I wanted to know at which pressure the minimum direct gap of NaYAsBr (R3m) reaches 2.707 eV, within 0.020 eV. I answered this with calculations using G0W0@PBE in VASP. The structures used here were relaxed beforehand with LDA. My runs can be set up at 0, 2, 4, 6 and 8 GPa and nowhere else.

At 0 GPa, the first run gives 3.052 eV.

At the extreme setting used first, the result was too high. I therefore turned to the remaining side and ran 2 GPa, which gives 2.940 eV.

Taking the last two runs and joining them by a straight line gives about 6.2 GPa for the target. Running 6 GPa, the closest available, gives 2.700 eV.

This is within the tolerance, so I ended the search here.